We screened 13 crystals that contain hafnium for an elastic constant C44 of 66.08 GPa, within 5.00 GPa, by calculating one candidate at a time with PET-OMat-S in UPET.

The following table lists the candidates together with their formation energy, taken from earlier calculations.

```
candidate    structure  formation energy (eV/atom)
HfTaAlN3          P3m1                     -1.2524
HfZn2Al         P4/mmm                     -0.3181
ZrHfCrN3          I4mm                     -1.3416
Hf2PN             R-3m                     -1.3981
ZrHfMoN3         P-3m1                     -1.2798
HfCoNiSi2        I-4m2                     -0.7353
Zr2HfCN2        I4/mmm                     -1.5763
Hf2VN3          I4/mmm                     -1.5505
HfInFeCo         F-43m                     -0.1765
Hf3NbFe8          P3m1                     -0.2600
Hf2CoPd3Si4      P-4m2                     -0.6930
Hf2TaC3          P-3m1                     -0.9244
ZrHfNb4          F-43m                      0.0459
```

Previous results on crystals that contain hafnium showed the formation energy and the elastic constant C44 mostly moving in opposite directions, those with a higher formation energy having a lower elastic constant C44. This guided the search. The calculation for HfCoNiSi2, the first candidate, yielded 96.47 GPa. As the result was too high, HfZn2Al followed, with a higher formation energy of -0.3181 eV/atom. It gave 69.56 GPa. This crystal was accordingly the one sought, and no further candidates were examined after two runs.